The search determines the biaxial strain in the (110) plane at which the in-plane stress of Mn2AlCo (F-43m) reaches -2.7 GPa to within 0.5 GPa, using r2SCAN calculations in VASP 6.6.1. The computed data cover only the settings -1.5, -0.75, +0.75 and +1.5 %.

At +1.5 % the result is 4.2 GPa.

The result is too high, and because more stretching needs more tensile stress, the correction points toward +0.75 %. The run there gives 2.2 GPa.

By a straight line through the two latest runs, the target lies at about -1.09 %, so -0.75 % is next, giving -2.4 GPa.

The target of -2.7 GPa is thus met within the tolerance.